Which of 9 crystals of space group R3m has a minimum optical phonon frequency of 41 cm⁻¹, within 3 cm⁻¹? Candidates were calculated one at a time using PBEsol in CP2K.

Previously calculated bulk moduli of the candidates are listed below.

| candidate | bulk modulus (GPa) |
|---|---|
| K4CdAsP | 16 |
| Al2AsP | 76 |
| MgAlInO4 | 160 |
| Al2CS | 96 |
| BaSnPCl | 25 |
| ScGaAsP | 65 |
| Si11Ge3 | 85 |
| SnPbPCl | 43 |
| GaTlAsP | 60 |

Among crystals of space group R3m, earlier data showed bulk modulus and minimum optical phonon frequency mostly rising together: a higher bulk modulus usually meant a higher minimum optical phonon frequency. Candidates were picked accordingly.

The initial candidate, Si11Ge3, yielded a minimum optical phonon frequency of 50 cm⁻¹. The value was above the target. Al2AsP followed, with a lower bulk modulus of 76 GPa, and yielded 86 cm⁻¹. The rule of thumb failed for Al2AsP, whose result moved further from the target. The bulk modulus was clearly not the only influence, and the search proceeded. With the result too high, the search moved to a lower bulk modulus: BaSnPCl (25 GPa), which gave 71 cm⁻¹. To bring the value down, a lower bulk modulus was needed. K4CdAsP, at 16 GPa, was calculated and returned 43 cm⁻¹. This crystal satisfied the criterion, and the search was closed.